This section determines, by PBE0+D3(BJ) calculations in the unnamed code, the thickness of a film with (100) faces that brings the minimum direct gap of Y2ScInN4 (I-4m2) to 2.617 eV with a tolerance of 0.009 eV. Each structure had already been relaxed with PBE, and these calculations were performed on the resulting geometries. It should be borne in mind that the workflow permits runs at 4.8, 7.2, 9.6 and 12 Å alone.

Run one is made at 9.6 Å and gives 2.761 eV. The value is too high. With only one point there is no indication of direction, so a second run follows at 4.8 Å, giving 2.621 eV. With this the target of 2.617 eV is met to within tolerance, and no further runs are needed.